For Zn3Cd3Se2S4 (P3m1), the aim is an elastic constant C33 of 97 GPa, within 1 GPa. The question is what share of Zn replaced by Mg gets there, and SevenNet-0 calculations in SevenNet answer it. Here the choice is restricted: a run can be set up at 0, 33.3, 66.7 and 100 %, but nowhere else.

To begin with, a calculation at 33.3 % yields 92 GPa. This lies below the target. A second run at 66.7 % is needed to find the direction, and it gives 86 GPa.

By a linear estimate from the last two runs, the target lies near 5 %. The run at 0 %, the nearest setting available, gives 97 GPa. That meets the target within the tolerance, so no further runs are needed.